Which of 11 crystals of space group R3m has an effective electron mass of 0.273 mₑ, within 0.020 mₑ? We calculate the effective electron mass one candidate at a time with r2SCAN in VASP.

From earlier calculations we already know the band gap of each candidate:

```
candidate	band gap (eV)
AlBN2	3.781
Mg4Zn3O7	3.044
HfSiSn2O8	3.547
ScZnInO4	2.285
ZrHf2SiO8	2.881
Al3Ga2Sb5	0.889
TiSi4C5	1.266
ZrSi4C5	0.966
CsKICl	4.360
LaSbO3	3.951
Al4SbAs3	0.938
```

For crystals of space group R3m, earlier results suggest a simple guide: a larger band gap usually comes with a larger effective electron mass.

First up is HfSiSn2O8. Its effective electron mass is 0.702 mₑ. We need to come down, so we try a smaller band gap: ScZnInO4 at 2.285 eV, which gives 0.284 mₑ. That meets the target of 0.273 mₑ, and this crystal is the one we were after.